The question is simple to state: what pressure gives Fe3Si (Fm-3m) a density of states near the Fermi level of 0.85 states/eV per atom, to within 0.01 states/eV per atom? Calculations with WC in FLEUR MaX-R8.1 provide the answer. Before these calculations, I relaxed the crystal structures with PBE. I can only run the calculation at the following settings: 0, 5, 10 and 20 GPa.

At 0 GPa the calculation gives 0.81 states/eV per atom.

My first run used a setting at the end of the range, and its value came out too low. Only settings on one side remain, so I try 10 GPa next, which gives 0.90 states/eV per atom.

The linear estimate from the last two runs puts the target at about 4.4 GPa. The nearest setting I can use is 5 GPa, and there I get 0.86 states/eV per atom.

This result lies within the tolerance of the target value, so no further run is needed.